# Volume per atom of AlPt3 (Cu3Au type) as a function of biaxial strain in the (110) plane

At which biaxial strain in the (110) plane does the volume per atom of AlPt3 (Cu3Au type) reach 15.140 Å³, within 0.030 Å³? Calculations with LAK in VASP answer this. Runs are possible only at -1.6, -0.8, 0, +0.8 and +1.6 %.

We start at +1.6 %. The result is 15.441 Å³. The current value is too high. The next setting follows from physics, because stretching a crystal usually gives it more volume. We choose 0 %. It yields 15.147 Å³. This result meets the target. The search stops after two runs.